Using PBEsol in VASP, we search for the biaxial strain in the (001) plane at which the mean nearest-neighbour distance of NiCu7 (Fm-3m) equals 2.4621 Å to within 0.0040 Å. We should keep in mind that runs are possible only at -2.4, -1.6, -0.8 and 0 %.

The search opens with a run at -2.4 %, which gives 2.4506 Å. So far the result is too low. Physics tells us that stretching a crystal usually moves its atoms apart, and following that hint we move to -0.8 %, where the value comes out at 2.4907 Å. A linear estimate from the last two runs places the target near -1.94 %. The nearest setting we can use is -1.6 %, and there the calculation gives 2.4707 Å. The target of 2.4621 Å falls between the results for -2.4 % and -1.6 %, two adjacent settings, and neither is close enough to count. We therefore report the closer one, -1.6 %, with 2.4707 Å, and note that a linear estimate puts the target at about -1.94 %.